At what strain along [100] under uniaxial stress does the volume per atom of Si2GeN4 (Pm) reach 11.008 Å³, within 0.010 Å³? Calculations with PBEsol in VASP 6.6.1 answer this. The choice of setting is limited to -3, -1.5, 0, +1.5 and +3 %.

The first run, at 0 %, gives 11.081 Å³. A value that is too high calls for a change of setting. It is known that stretching a crystal usually gives it more volume. This points to -1.5 %. With -1.5 %, the value is 11.008 Å³. That is within the allowed distance from 11.008 Å³. The search is complete.